Search over strain along [001] under uniaxial stress for a target uniaxial stress of AlCo (P2_13)

For AlCo (P2_13), the strain along [001] under uniaxial stress is sought at which the uniaxial stress equals 2.314 GPa to within 0.200 GPa. The runs were made in CP2K 2026.2 with PBE. For this question, results can be obtained at -1, -0.5, +0.5 and +1 % only.

A first run was made at -0.5 %, giving -1.254 GPa. With the value so far being too low, the search is moved towards +0.5 %, because more stretching needs more tensile stress. This run gives 1.228 GPa. According to a straight line through the last two points, the target lies at about +0.94 %. A run at the nearest setting, +1 %, yielded 2.431 GPa. The value is accepted, since it falls within the tolerance of the target. The search ends after three runs.